The electron affinity of GeO2 (rutile) is to be brought to 5.97 eV, within 0.02 eV, by choosing the thickness of a film with (100) faces. Calculations use PBEsol in GPAW. Only the settings 4.4, 6.6, 8.9 and 11.1 Å are available for calculation.

Starting at 8.9 Å, the result is 6.21 eV.

The result is above the target. A second run at 4.4 Å is needed to find the direction. It gives 5.96 eV. This is within the tolerance. The search is complete.